PET-OMat-S calculations in UPET are used to identify, among 12 crystals that contain titanium, a crystal whose Young's modulus equals 343.0 GPa within 9.0 GPa. One candidate is calculated at a time. Below, the candidates are given with the mean nearest-neighbour distance known from earlier calculations.

```
candidate	structure	mean nearest-neighbour distance (Å)
TiTa5C6	P-3m1	2.225
ZrHfTi2Si4	P-1	2.541
YTi2N	P6_3/mmc	2.367
TiPtSi4	R-3m	2.501
TiCrB	P-62m	2.286
TiV3O8	Pmmm	1.936
Zr6TiN7	R-3m	2.269
Ti2TaNbSi4	Pmmm	2.579
ZrTi2VN4	P2/m	2.135
Ti2InW	P4/mmm	2.791
Zr2TiPtSi4	Pm	2.540
ZrTi2VSi6Ge2	C222	2.581
```

Candidates are selected on the basis that, for crystals that contain titanium, earlier results mostly link a larger mean nearest-neighbour distance with a lower Young's modulus.

TiTa5C6 is calculated first and gives 451.4 GPa.

The value exceeds the target, so a candidate with a larger mean nearest-neighbour distance is chosen. For Zr2TiPtSi4 (2.540 Å), 139.7 GPa is obtained.

Taking a straight line through the preceding two results, a mean nearest-neighbour distance near 2.335 Å is predicted. Among the remaining crystals, YTi2N (2.367 Å) is nearest and yields 86.2 GPa.

The result for YTi2N moves away from the target, contrary to the rule of thumb, indicating that mean nearest-neighbour distance alone does not determine the outcome. The search is continued. A smaller mean nearest-neighbour distance is sought next because the value is too low, and Zr6TiN7, with a mean nearest-neighbour distance of 2.269 Å, gives 337.4 GPa.

With this value, the target of 343.0 GPa is reached, and this crystal was taken as the answer after four runs.